Calculations with mBJ in VASP serve to determine the shear strain between [010] and [100] at which NaScSe2O6 (Pnma) reaches a band gap of 4.94 eV, within 0.01 eV. Structures used here come from an earlier relaxation with r2SCAN. The accessible settings are limited to 0, +2.25, +4.5 and +6.75 %, and no intermediate values can be run.

The search starts at 0 %, which gives 5.01 eV. With the first run at the end of the available range and its result too high, all remaining candidates lie on one side. +2.25 % is tried next and gives 4.97 eV. Next, a linear estimate through the last two runs gives about +3.9 %, so the run is made at +4.5 %, the nearest available. It gives 4.94 eV. This meets the target of 4.94 eV within the tolerance, and no further runs are needed after three runs.